For Mg3As2 (Pn-3m) I wanted the biaxial strain in the (001) plane at which the mean nearest-neighbour distance reaches 2.6720 Å, within 0.0010 Å. I searched for it with LDA calculations in SIESTA. The settings are limited to 0, +0.8, +1.6 and +2.4 %, so any run has to use one of them.

The search began at 0 %, with a result of 2.6632 Å.
At this point the result was too low. It is known that stretching a crystal usually moves its atoms apart, and that told me which side to search on. The next setting was +0.8 %, with a result of 2.6726 Å.
Since this lies within the tolerance, no further runs were needed. The search took two runs in total.